### Finding a crystal with the wanted transverse speed of sound among crystals that contain aluminium

Which of these 15 crystals that contain aluminium reaches a transverse speed of sound of 4.3 km/s, within 0.1 km/s? We find out by running PET-MAD-S 1.6+D3(BJ) in UPET on one candidate after another.

Here is the mean nearest-neighbour distance for each candidate, taken from earlier calculations.

```
candidate           mean nearest-neighbour distance (Å)
Al2PN (P3m1)                                     2.0149
AlGa2P3 (P3m1)                                   2.3512
AlGa4Sb5 (I-4)                                   2.6455
AlIn3Sb2P2 (C2)                                  2.5513
Al2PN (Pmc2_1)                                   2.0244
AlIn3SbAsP2 (Pmm2)                               2.5159
AlGa2As3 (P3m1)                                  2.4413
AlInAg2W4O16 (P2)                                1.8769
AlGa3In2As5P (P1)                                2.4465
GaAlN2 (P3m1)                                    1.9040
AlGa4P5 (R3m)                                    2.3485
Al2BAsP2 (P3m1)                                  2.2155
Al2CS (P3m1)                                     2.0256
AlIn4As5 (R3m)                                   2.5683
VAlC2 (R3m)                                      1.8938
```

We can use a trend from earlier results. For crystals that contain aluminium, the transverse speed of sound is mostly lower where the mean nearest-neighbour distance is larger.

The first candidate is AlGa2P3, and its transverse speed of sound comes out as 3.7 km/s. Below the target, so we choose Al2BAsP2, whose mean nearest-neighbour distance of 2.2155 Å is smaller, and obtain 4.3 km/s. This crystal meets the target, and we stop after two runs.